The task is to find the biaxial strain in the (0001) plane at which AlGa2InO6 (R3) has a volume per atom of 10.8 Å³, within 0.1 Å³. The runs use SevenNet-0 in SevenNet 0.13.0. Only the following settings are available: -2.4, -1.2, 0, +1.2 and +2.4 %.

At 0 %, the first run gives 10.5 Å³.

Because stretching a crystal usually gives it more volume and the current value is too low, the next setting to try is +1.2 %. This yields 10.6 Å³.

By a linear estimate the target lies near +3.6 %. The nearest setting available is +2.4 %. Result: 10.8 Å³.

The result is close enough to the target 10.8 Å³. No further run is needed.